I search for the share of Cd replaced by Mg at which the effective electron mass of CdSe (zinc blende) comes to 0.129 mₑ, accepting a deviation of 0.006 mₑ. Each run is an LDA calculation in CP2K. I can only carry out calculations at 0, 25, 50, 75 and 100 % and at no other setting.

I start at 100 %, which gives 0.170 mₑ. Starting from the extreme setting gave a value that is too high, so I move inward to 75 %. The result is 0.145 mₑ. From the last two points, a straight line gives roughly 59 %. The closest setting I can use is 50 %, and it gives 0.115 mₑ. Since 50 % and 75 % are adjacent settings whose results straddle the target of 0.129 mₑ, and both fall outside the tolerance, no setting succeeds. I report 50 % as the closest, with 0.115 mₑ, and an interpolated estimate of about 62 %.